Screening crystals of space group Pm-3m by effective hole mass

Our target is an effective hole mass of 3.8 mₑ, with a tolerance of 0.1 mₑ, somewhere among 14 crystals of space group Pm-3m. We calculate the candidates one by one with PBE in Quantum ESPRESSO 7.5. For each candidate, the minimum direct gap is already available from earlier calculations. The values are as follows.

| candidate | minimum direct gap (eV) |
|---|---|
| Li4Br3Cl | 5.2 |
| Li8S3O | 3.0 |
| Sr3CdF8 | 4.9 |
| Ca3PCl3 | 1.8 |
| Ca3PI3 | 1.3 |
| Rb4Br3Cl | 4.3 |
| Ca3SbN | 0.4 |
| K3IO | 1.0 |
| Sc3InN4 | 0.8 |
| Ca3BiN | 0.4 |
| YAl3N4 | 1.4 |
| K3BrO | 0.9 |
| Ba3SrO4 | 2.2 |
| Li8Te3O | 1.7 |

The search is guided by a trend seen in earlier results for crystals of space group Pm-3m. Those with a larger minimum direct gap mostly also have a larger effective hole mass.

The search begins with Ca3PCl3, whose effective hole mass is 0.5 mₑ.

Since the value is too low, we pick Sr3CdF8, whose minimum direct gap is larger at 4.9 eV. The calculation gives 3.8 mₑ.

That settles it after two runs: this crystal is the one we were looking for.